# Which of the crystals that contain yttrium has the wanted longitudinal speed of sound

The aim is to find, among 13 crystals that contain yttrium, one with a longitudinal speed of sound of 5.38 km/s, within 0.10 km/s. Candidates are calculated one at a time with SevenNet-l3i5+D3(BJ) in SevenNet.

For the candidates, earlier calculations provide the mean nearest-neighbour distance listed here.

```
candidate             mean nearest-neighbour distance (Å)
Y3SbO6 (R3)                                        2.2318
YGaO3 (R32)                                        2.0771
YBe2N2Cl (P-6m2)                                   1.9965
LuYO3 (P3m1)                                       2.2395
YPdSb (half-Heusler)                               2.8268
NaYSn2O6 (P4/mmm)                                  2.1656
Li2YBiS4 (C2/m)                                    2.6786
YNiSb (half-Heusler)                               2.7235
Y2HfTiO7 (Cm)                                      1.9507
YGa2InO6 (P-3m1)                                   2.0073
YPtSb (half-Heusler)                               2.8347
YScO3 (Pnma)                                       2.1209
YScTa2O8 (P2)                                      1.9737
```

In earlier results for crystals that contain yttrium, crystals with a larger mean nearest-neighbour distance mostly show a lower longitudinal speed of sound, and the candidates are chosen accordingly. The first candidate is YGaO3, with a longitudinal speed of sound of 6.61 km/s. Too high. Next comes LuYO3, whose mean nearest-neighbour distance is larger at 2.2395 Å, and it gives 5.09 km/s. From a linear estimate through the last two results, the target lies near a mean nearest-neighbour distance of 2.2085 Å. The closest remaining candidate is Y3SbO6, at 2.2318 Å, giving 5.28 km/s. The search is complete, since this crystal's result is within the tolerance.